For V2CN (P-3m1), we search for the strain along [0001] under uniaxial stress that gives a density of 6.05 g/cm³ within 0.01 g/cm³. The calculations use PBEsol in VASP. Only the settings -2, -1, 0, +1 and +2 % are open to calculation.

The first run, at 0 %, gives 6.07 g/cm³. The current result is too high. It is known that stretching a crystal usually lowers its density. The search accordingly steps to +2 %, where the value becomes 6.02 g/cm³. The last two runs, joined by a straight line, point to about +0.8 %. At +1 %, the nearest available setting, the result is 6.05 g/cm³. This lies within the tolerance of the target, so the search ends.

The following table gathers all runs from this section in the order of their execution.

| strain (%) | density (g/cm³) |
|---|---|
| 0 | 6.07 |
| 2 | 6.02 |
| 1 | 6.05 |